### Finding the pressure that gives BaLa3Sb3S (P-6m2) a target volume per atom

The aim of this search is to find the pressure at which the volume per atom of BaLa3Sb3S (P-6m2) reaches 38.5 Å³, within 0.2 Å³. Each run is a PET-OMat-S calculation in UPET 0.3.1. Calculations are possible at 0, 1.5, 3 and 6 GPa. Settings in between these values are not covered.

The first run, at 0 GPa, gives 40.0 Å³.

Because pressure lowers the volume per atom, and the value so far is too high, the workflow moves to 3 GPa. This run gives 37.3 Å³.

The last two results define a straight line that reaches the target at about 1.7 GPa. Since the closest setting available is 1.5 GPa, the next run uses it and gives 38.6 Å³.

This result is within the tolerance, so the search ends here.

For reference, the following table gives each run in sequence, as it was performed.

| pressure (GPa) | volume per atom (Å³) |
|---|---|
| 0 | 40.0 |
| 3 | 37.3 |
| 1.5 | 38.6 |